The task is to find, among 13 crystals that contain selenium, a crystal whose density is 8.5 g/cm³ within 0.1 g/cm³. The calculations use PET-OMat-S+D3(BJ) in UPET. They are done one candidate at a time.

We already know the mean atomic mass of every candidate. It is listed below:

```
candidate      structure  mean atomic mass (u)
In2TeSe             P3m1                   109
Ag3AsSe3             R3c                    91
Zn2CdHgTe2Se2       Pmm2                   107
Ga7InTe3Se5         P3m1                    86
CdPSe3               R-3                    76
GeSn3Se4S4          P3m1                    73
In2SeS             P-3m1                    85
Cd4TeSeS2          I-42m                    90
ScSb3Te2Se4           Cm                    98
H3SeC4            P2_1/c                    16
Mo2SeS3             Pmm2                    61
Ge2Sn2SeS7          P3m1                    57
Tl8Te2SeC4S          R3m                   128
```

The trend holds within crystals that contain selenium. Earlier results link a higher mean atomic mass to a higher density in most cases. So the mean atomic mass guides the choice.

1. First candidate: CdPSe3, with a density of 5.2 g/cm³.
2. Too low. The next choice is Tl8Te2SeC4S, whose mean atomic mass is higher, at 128 u. Its result is 8.5 g/cm³.

This crystal is the one sought. The search took two runs.